Target for CoPd (R-3m): a lattice parameter a of 2.6838 Å, within 0.0010 Å. I vary the pressure and calculate each setting with MEAM in LAMMPS 22 Jul 2025. My calculations are restricted to 0, 1.5, 3, 4.5 and 6 GPa, so the answer has to come from those runs.

The first setting I try is 4.5 GPa. Result: 2.6635 Å. Pressure usually shortens the lattice parameters. With the current value too low, that points me to 3 GPa, and the run there gives 2.6700 Å. Drawing a straight line through the last two results, I expect the target near -0.2 GPa. I run the closest setting, 0 GPa, and get 2.6836 Å. Close enough to 2.6838 Å. I stop the search after three runs.

The table below gives every run in the order it was made.

| pressure (GPa) | a (Å) |
|---|---|
| 4.5 | 2.6635 |
| 3 | 2.6700 |
| 0 | 2.6836 |